Identifying, among crystals that contain cobalt, a crystal with a specified density

Among 9 crystals that contain cobalt, a crystal is sought with a density of 9.108 g/cm³, within a tolerance of 0.300 g/cm³. The density of each candidate is calculated in turn with PBEsol, using GPAW.

Known values of the mean atomic mass for all candidates are collected in the table below.

| candidate | structure | mean atomic mass (u) |
|---|---|---|
| YCoO3 | R-3c | 39.2 |
| CoNiAu2Sn4 | P2/m | 123.3 |
| V13Co3 | P4/mmm | 52.4 |
| NbAl10Co | R-3 | 35.1 |
| TaCo2Ag | P4/mmm | 101.7 |
| NbVCo3Cu3 | P-4m2 | 63.9 |
| InCo2Cu | Cm | 74.1 |
| Co2Cu3Ag | Pm | 69.4 |
| Ta7Co6 | R-3m | 124.6 |

For crystals that contain cobalt, earlier results suggest that a higher mean atomic mass usually accompanies a higher density, and the candidates are chosen with this in mind.

For InCo2Cu, the first candidate, the calculation yields 9.438 g/cm³. The result lies above the target. A candidate with a lower mean atomic mass is therefore selected, namely Co2Cu3Ag, at 69.4 u, and its calculation yields 9.577 g/cm³. The outcome for Co2Cu3Ag runs against the guiding tendency and takes the value further from the target. The mean atomic mass is therefore an imperfect guide, and the search goes on. Being too high, this value points to a crystal with a lower mean atomic mass. NbVCo3Cu3, with 63.9 u, is calculated next and gives 9.040 g/cm³. Accordingly, this is the crystal that was looked for, and no further candidates need be examined.